## Finding the strain along [1-100] under uniaxial stress that gives MoS2 (P6_3/mmc) a desired minimum direct gap

For MoS2 (P6_3/mmc), we searched for the strain along [1-100] under uniaxial stress that brings the minimum direct gap to 2.214 eV, allowing a deviation of 0.008 eV, using G0W0@PBE as implemented in ABINIT 10.8.3. All structures were taken from an earlier relaxation with PBE+D3(BJ). Runs are available at -1.6, -0.8, 0, +0.8 and +1.6 % and at no other settings.

A first run at −1.6 % returns 2.338 eV. Because the first run was already at a limit of the range and came out too high, the remaining choices all fall on one side. 0 % was next in line and produced 2.258 eV. The linear estimate based on the last two runs is about +0.88 %. Running at +0.8 %, the nearest setting on offer, gives 2.210 eV. This is close enough to 2.214 eV to satisfy the tolerance, and the search stops at this point.